For Al2Ga3InN6 (P3m1), the biaxial strain in the (0001) plane is changed until the minimum direct gap comes to 0.80 eV, within 0.01 eV. Method: WC. Program: SIESTA 5.4.2. The calculations use structures relaxed beforehand with PBE. Runs are available only at -2.4, -1.2, 0, +1.2 and +2.4 %.

At 0 %, the first run gives 0.93 eV. This is above the target. To find the direction, a second run is made at +1.2 %. It gives 0.97 eV. Moving in that direction does not help. At -1.2 %, on the other side, the result is 0.88 eV. The last two runs, joined by a straight line, point to about -3.3 %. The closest available setting is -2.4 %, which gives 0.80 eV. This meets the target of 0.80 eV. No further runs.

The runs above are collected in the following table, oldest first.

| strain (%) | minimum direct gap (eV) |
|---|---|
| 0 | 0.93 |
| 1.2 | 0.97 |
| -1.2 | 0.88 |
| -2.4 | 0.80 |